We seek the biaxial strain in the (111) plane at which Li4TiNb3 (Im-3m) has a mean nearest-neighbour distance of 2.6363 Å, within 0.0030 Å. The calculations use PBEsol in the unnamed plane-wave code. Only the following settings can be computed: -3, -2, -1 and 0 %.

We start at -3 %. The result is 2.6164 Å.

The value so far is too low. We know that stretching a crystal usually moves its atoms apart. The next setting is therefore -2 %. It gives 2.6373 Å.

This is close enough. The search is complete after two runs.